Screening of crystals of space group P-4m2 by minimum optical phonon frequency

This section describes a search among 12 crystals of space group P-4m2 for a minimum optical phonon frequency of 66.11 cm⁻¹, with a tolerance of 5.00 cm⁻¹. Calculations are performed with PET-OMat-S in UPET, one candidate at a time. Earlier calculations provide the bulk modulus for each candidate. These values are collected below.

```
candidate,bulk modulus (GPa)
Zr2SiGeS2,120.0
Ga2AsN,88.9
Li2HfCoP2,60.7
CdZnS2,60.0
Mn3Fe2Pt3,96.6
Cu3Ag3N2,88.2
MnCo2Ni4Ru,167.9
Hg2TeS,41.2
Mn3In2Re3C2,145.8
WSnS4,55.0
MnFeCo2Ni4,175.0
Cu7Ag2Pt3,155.7
```

Earlier results for crystals of space group P-4m2 show that those with a higher bulk modulus mostly have a higher minimum optical phonon frequency. This is used to guide the choice of candidates. The calculation of Hg2TeS is carried out first and gives 18.85 cm⁻¹. A higher bulk modulus is sought in the next candidate because the last result lies below the target. This leads to Ga2AsN, with 88.9 GPa, which gives 106.49 cm⁻¹. From the last two results, a linear estimate points to a bulk modulus of roughly 66.9 GPa. Among those left, Li2HfCoP2 is closest with 60.7 GPa. It returns 123.08 cm⁻¹. The calculation of Li2HfCoP2 does not follow the rule of thumb, as the result moved away from the target. Other factors besides the bulk modulus are thus involved, and the search continues. A lower bulk modulus is sought in the next candidate because the last result lies above the target. This leads to WSnS4, with 55.0 GPa, which gives 51.55 cm⁻¹. This result is below the target, so a crystal with a higher bulk modulus is taken next: CdZnS2, whose bulk modulus is 60.0 GPa. It gives 69.32 cm⁻¹. The search is complete after five runs: CdZnS2 gives 69.32 cm⁻¹, which meets the target of 66.11 cm⁻¹.